Here is how I searched the 11 crystals of four elements for one with a Young's modulus of 287 GPa, to within 10 GPa. Each Young's modulus was calculated separately with LDA in VASP 6.6.1. Earlier calculations give the formation energy for every candidate, and I have collected these in the following table.

| candidate | formation energy (eV/atom) |
|---|---|
| ScInCu2O4 (P-3m1) | -2.0354 |
| YInAg2Se4 (I-4) | -0.6539 |
| Mg2CdHg2S5 (I-4m2) | -0.8347 |
| MgZn2CdO4 (P4/mmm) | -1.8364 |
| YSc2AlN4 (R3m) | -1.9721 |
| SrTi2SnO6 (Fm-3m) | -3.0957 |
| Ca2TiSnO6 (P4/mmm) | -2.9864 |
| Li5InTeN2 (P4/mmm) | -0.5392 |
| Mg2CdHg2Se5 (I-4m2) | -0.6709 |
| Zn4TeSe2S (Amm2) | -0.6100 |
| CdHgTeSe (P3m1) | -0.2701 |

Earlier results for crystals of four elements show that those with a higher formation energy mostly have a lower Young's modulus, and I used this to guide the choice.

For Mg2CdHg2S5, the first one I calculated, the result was 48 GPa.

Being too low, the result pointed to a crystal with a lower formation energy. That was Ca2TiSnO6, at -2.9864 eV/atom, with a result of 255 GPa.

Since the result was below the target, I moved to SrTi2SnO6, with a lower formation energy of -3.0957 eV/atom, and got 281 GPa.

This is therefore the crystal the search was meant to find, reached after three runs.